For PbTe (rock salt), we vary the biaxial strain in the (110) plane and calculate the density with PBE in Quantum ESPRESSO until it meets 7.95 g/cm³, within 0.01 g/cm³. Our setup supports runs at -1.5, -1, -0.5 and 0 % only.

We start at -1 % and obtain 7.97 g/cm³.
Because stretching a crystal usually lowers its density, a result that is too high points to 0 % as the next setting. That run gives 7.87 g/cm³.
With the target bracketed by -1 % and 0 %, the next setting is -0.5 %, which gives 7.92 g/cm³.
The search ends without a match. -1 % and -0.5 % are adjacent settings whose results enclose the target of 7.95 g/cm³, but neither lies within the tolerance. The best result comes from -1 %, which gives 7.97 g/cm³. Interpolating linearly, the target corresponds to about -0.80 %.

The table below lists all runs described above in the order in which they were made.

```
strain (%)  density (g/cm³)
-1                     7.97
0                      7.87
-0.5                   7.92
```